The goal is to find the strain along [100] under uniaxial stress that brings the basal-plane lattice thermal conductivity at 300 K of ZnBeS2 (P-4m2) to 35.71 W/(m K), with a tolerance of 0.10 W/(m K). Each run is a PET-OMAD-S calculation in UPET 0.3.1. The available runs cover -3.6, -2.4, -1.2 and 0 %, and no other settings.

At -3.6 %, the first calculation gives 36.73 W/(m K).

With -2.4 %, the next run gives 36.41 W/(m K). This is the only direction left, because the first run used the last setting at one end of the range and its value was too high.

The linear estimate from the last two runs is about +0.2 %. Of the available settings, 0 % is nearest. It gives 34.54 W/(m K).

Drawing a straight line through the last two results, we expect the target at about -1.5 %. We run at the closest available setting, -1.2 %, and get 35.72 W/(m K).

That meets the target of 35.71 W/(m K) within the tolerance, and the search ends.